Candidates: 9 crystals of space group P2/c. Target maximum zone-centre phonon frequency without LO shift: 828 cm⁻¹, within 20 cm⁻¹. Method: PBEsol in VASP, one candidate at a time. The mean atomic mass of all candidates is already at hand:

```
candidate,mean atomic mass (u)
NbAlO4,30.65
TaGaO4,52.44
YTaSe4,97.62
NbTlO4,60.21
YTaO4,55.64
YTaS4,66.35
ZrTiSe4,75.83
LiLuF4,42.98
ZnWSe4,94.18
```

Among crystals of space group P2/c, a higher mean atomic mass mostly goes with a lower maximum zone-centre phonon frequency without LO shift. Earlier results show this. The choice of candidate follows it.

NbTlO4 is calculated first. It gives 758 cm⁻¹. The result is too low. Next is YTaO4, with a lower mean atomic mass (55.64 u). It gives 803 cm⁻¹. Linear estimate for the mean atomic mass: about 53.10 u. Nearest remaining candidate: TaGaO4, at 52.44 u. Result: 823 cm⁻¹. The result matches 828 cm⁻¹. This crystal is the answer.